At what biaxial strain in the plane normal to [111] does the pressure of CaSe (rock salt) reach -0.54 GPa, within 0.10 GPa? To be settled by PBEsol calculations in the unnamed plane-wave code. The available settings are -2.5, -1.67, -1.25, -0.83, -0.42, +0.42, +0.83, +1.25, +1.67, +2.08 and +2.5 %. No runs are possible between or beyond them.

The first calculation, at +1.25 %, comes out at -0.77 GPa. The result is too low, and stretching a crystal lowers the pressure in it. Moved to -1.25 % accordingly, which gives 0.83 GPa.

The last two runs, joined by a straight line, meet the target at roughly +0.89 %. Using +0.83 %, the nearest available, gives -0.52 GPa. This is close enough to -0.54 GPa, so the search ends here, after three runs.